Which of the crystals that contain lead has the required minimum direct gap

Our task is to find, among 15 crystals that contain lead, a crystal whose minimum direct gap equals 1.985 eV within 0.100 eV. Calculations with WC in FLEUR MaX-R8.1 are carried out for one candidate at a time. The geometries were not optimized anew: they had been relaxed beforehand with r2SCAN.

The table below gives the mean atomic mass of every candidate, which is known beforehand.

| candidate | mean atomic mass (u) |
|---|---|
| BaHf2PbO6 (P4/mmm) | 80 |
| HfTiPb2O6 (R3m) | 74 |
| CdPbS2 (P3m1) | 96 |
| BaZr2PbO6 (Fm-3m) | 62 |
| PbS (P6_3/mmc) | 120 |
| PbClF (P4/nmm) | 87 |
| Ca3PbSe4 (Pmmm) | 80 |
| HgPb5S6 (P-6m2) | 119 |
| HfTiPb2O6 (P4mm) | 74 |
| Pb3Se2S (P-3m1) | 135 |
| Pb3O4 (Pbam) | 98 |
| CsPbCl3 (cubic perovskite) | 89 |
| SrZr2PbO6 (Amm2) | 57 |
| CdPbTe2 (P3m1) | 144 |
| CdPbSe2 (P3m1) | 119 |

Since earlier results for crystals that contain lead show that a higher mean atomic mass mostly accompanies a smaller minimum direct gap, we let the mean atomic mass guide the choice.

1. Starting with SrZr2PbO6, we obtain 3.646 eV.
2. Since the value is too high, the next candidate should have a higher mean atomic mass. We choose CdPbS2 (96 u), which gives 1.828 eV.
3. From a linear estimate based on the last two results, the target should lie at a mean atomic mass of about 93 u. The nearest candidate left is CsPbCl3 (89 u), which gives 1.954 eV.

The result matches the target of 1.985 eV within the tolerance, so this is the crystal we were looking for.